The task is to pick, from 9 crystals that contain carbon, a crystal with a Young's modulus of 160.7 GPa within 10.0 GPa. We calculate the Young's modulus with PET-OMAD-S in UPET, one candidate at a time.

For each candidate the formation energy is already known from earlier calculations. These values are collected below.

| candidate | formation energy (eV/atom) |
|---|---|
| HfV5CN5 (P3m1) | −1.169 |
| Hf2NbC2N (P3m1) | −1.191 |
| TaSi5C6 (R3) | −0.074 |
| TiW2CN2 (Amm2) | −0.613 |
| Si2Ge2SnC (I-4m2) | 0.357 |
| Ti3MoSi2C6 (C2) | 0.029 |
| TiNbC2 (P4/mmm) | −0.817 |
| Si6GeSn4C (P-4m2) | 0.341 |
| TaNb3C4 (Pm-3m) | −0.645 |

In earlier results for crystals that contain carbon, the formation energy and the Young's modulus mostly move in opposite directions, those with a higher formation energy having a lower Young's modulus. We follow this trend in choosing. Starting with TaSi5C6, we obtain 315.1 GPa. The value lies above the target, so the next candidate should have a higher formation energy. We choose Si2Ge2SnC (0.357 eV/atom) and obtain 83.8 GPa. The last two results, taken along a straight line, point to a formation energy of about 0.214 eV/atom. Among those left, Si6GeSn4C with 0.341 eV/atom is nearest, and it gives 81.1 GPa. With Si6GeSn4C the result moved away from the target, so the formation energy does not account for everything. Being below the target, this points to a lower formation energy, so we try Ti3MoSi2C6 at 0.029 eV/atom. It yields 165.4 GPa. That settles the search: this crystal is the one that was looked for.